## Finding the biaxial strain in the (001) plane at which CeO2 (fluorite) reaches a target mean nearest-neighbour distance

Calculations at the SevenNet-l3i5 level in SevenNet were used to locate the biaxial strain in the (001) plane at which CeO2 (fluorite) attains a mean nearest-neighbour distance of 2.3817 Å, to within 0.0020 Å. Runs can be carried out only at -1.5, -0.75, 0, +0.75 and +1.5 %, with no intermediate settings.

The first run, at 0 %, gives 2.3662 Å. So far the value is too low. It is known that stretching a crystal usually moves its atoms apart, and the search therefore continues with +0.75 %, for which we obtain 2.3745 Å. From a straight line through the last two points, the target should lie at roughly +1.40 %. The run at +1.5 %, the nearest setting available, yields 2.3829 Å. With this result inside the tolerance, the search stops, having taken three runs in total.